For Na2Zn2SiSe (P4mm), the question was at which biaxial strain in the (001) plane its in-plane stress would equal -2.715 GPa, to within 0.200 GPa. Runs with PET-OMAD-S in UPET were made to answer it. Runs could be performed only at -3, -1.5, +1.5 and +3 %.

The first value obtained, at -1.5 %, was -1.230 GPa. The result up to this point had been too high. As more stretching needs more tensile stress, -3 % lay on the side that should correct this, and it gave -2.785 GPa. This was within the tolerance, and the search ended there. Interpolation between the runs put the setting for exactly -2.715 GPa at about -2.93 %.